Which of 11 crystals that contain zinc has a volume per atom of 11.858 Å³, within 0.700 Å³? The volume per atom is calculated for one candidate at a time, with SevenNet-l3i5 in SevenNet 0.13.0. The table below gives the mean atomic mass of each candidate, which is already known.

| candidate | structure | mean atomic mass (u) |
|---|---|---|
| ZnCdSi2As4 | I-4 | 67 |
| ZnBeTe2 | P-4m2 | 82 |
| Zn2SnO3 | Imm2 | 50 |
| ZnPbTeSe | R3m | 120 |
| Zn2CuO3 | I4/mmm | 40 |
| Ba2ZnWO6 | Fm-3m | 62 |
| ZnCdHg2Te4 | I-42m | 136 |
| ZnSnO3 | R-3 | 46 |
| ZnSe | P3m1 | 72 |
| ZnRh2O4 | spinel | 48 |
| ZnNiAgPd | Cm | 85 |

Earlier results for crystals that contain zinc show a trend. Those with a higher mean atomic mass mostly have a larger volume per atom. We use this to guide the choice.

1. The search begins with ZnCdSi2As4. Its volume per atom is 23.565 Å³.
2. This is too high, so the next candidate has a lower mean atomic mass: Zn2CuO3, with 40 u. It gives 9.890 Å³.
3. By a linear estimate, the target needs a mean atomic mass of about 44 u. Among the remaining crystals, ZnSnO3 is closest at 46 u. Its result is 11.929 Å³.

The result is close enough to the target of 11.858 Å³. This crystal is the answer, found after three runs.